Search over share of Ge replaced by Si for a target density of Ge3N4 (P6_3/m)

It is to be determined at which share of Ge replaced by Si the density of Ge3N4 (P6_3/m) is 4.603 g/cm³, with a tolerance of 0.100 g/cm³. MACE-MPA-0+D3(BJ) calculations in MACE 0.3.16 are used for this. Runs are possible at 0, 33.3, 50, 83.3 and 100 % and at no other settings.

A first run was made at 50 %, giving 4.308 g/cm³.

This value is too low, and from a single run the direction of the correction cannot be told, so a second run was made at 33.3 %. It gave 4.635 g/cm³.

The value is accepted, since it falls within the tolerance of the target. The search ends after two runs.